Formation energy of HfTiN2Cl2 (P2_1/m) as a function of share of Cl replaced by Br

Target: a formation energy of -1.63 eV/atom for HfTiN2Cl2 (P2_1/m), to within 0.01 eV/atom. Variable: share of Cl replaced by Br. Calculations: PBE+D3(BJ), GPAW. Calculations are available only at 0, 25, 50, 75 and 100 %.

An initial calculation at 75 % gives -1.66 eV/atom. The result lies below the target. To find out which way the value moves, a run at 25 % is made, giving -1.71 eV/atom.

Since the result moved away from the target, the search turns to the other side, 100 %, giving -1.63 eV/atom. The deviation from the target -1.63 eV/atom is within the tolerance, so the search stops here.